We search 13 crystals that contain tin for a transverse speed of sound of 0.9 km/s, within 0.1 km/s. Each candidate is calculated in turn with PET-OMat-S in UPET.

The mean nearest-neighbour distance of each candidate is known from earlier calculations:

```
candidate      structure  mean nearest-neighbour distance (Å)
Nb4Sn3            I4/mmm                                 2.94
ZrHfSn             P-62m                                 2.93
Co5AuSn6           P-3m1                                 2.56
Nb2NiSnO8           C2/m                                 1.90
Mg3ZnGe2Sn2N8         P1                                 1.98
Ca2SnPCl3         P4/mmm                                 2.82
Pt2Sn3          P6_3/mmc                                 2.76
VSnS4               Cmmm                                 2.41
Mn6GaSn            P-6m2                                 2.54
InSn3             I4/mmm                                 3.33
Mg2PtSn         P6_3/mmc                                 2.72
PtSn3Se7S             Cm                                 2.59
Co3AuSn4            C2/m                                 2.59
```

Earlier results for crystals that contain tin show that those with a larger mean nearest-neighbour distance mostly have a lower transverse speed of sound. This guides the choice.

1. The first candidate is Co3AuSn4. Its transverse speed of sound comes out at 1.9 km/s.
2. The result exceeds the target. We move to Nb4Sn3, with a larger mean nearest-neighbour distance of 2.94 Å, and get 2.7 km/s.
3. For Nb4Sn3, the value moved the wrong way. The mean nearest-neighbour distance is therefore not the only factor. The search goes on. To bring the value down, a crystal with a larger mean nearest-neighbour distance is chosen. This is InSn3 (3.33 Å), which gives 0.9 km/s.

This is the crystal sought. The search ends after three runs.